12 crystals that contain sulfur are candidates. Goal: formation energy -0.686 eV/atom within 0.050 eV/atom. The formation energy of each is computed in turn with BEEF-vdW in VASP. The mean atomic mass of each candidate is already known:

```
candidate            mean atomic mass (u)
InCuSeS (Pmm2)                      72.35
MgS (P4_2/mnm)                      28.18
AgHgSCl (Pmma)                      93.99
PbSeS (Ima2)                       106.08
Mg2Al2Te2S3 (P-3m1)                 50.44
TiZnCu2Se2S2 (Fmm2)                 57.80
AgGaS2 (I-42d)                      60.43
Zn6Se5S (C2/m)                      68.27
InCuSeS (Pm)                        72.35
Zn2SeS (C2/m)                       60.45
CdS (P4_2/mnm)                      72.23
BaSrCu2S2F2 (P4mm)                  56.77
```

Among crystals that contain sulfur, a higher mean atomic mass mostly goes with a higher formation energy, according to earlier results. The search uses this.

The first candidate is InCuSeS (Pm), with a formation energy of -0.481 eV/atom.

Too high. Next is Zn6Se5S, with the lower mean atomic mass of 68.27 u, giving -0.420 eV/atom.

Against the rule of thumb, Zn6Se5S lies further from the target. So mean atomic mass does not decide alone. The search goes on. A candidate with a lower mean atomic mass should bring the value down. The next one is TiZnCu2Se2S2, whose mean atomic mass is 57.80 u, and it gives -0.697 eV/atom.

This crystal is the one sought. Search complete.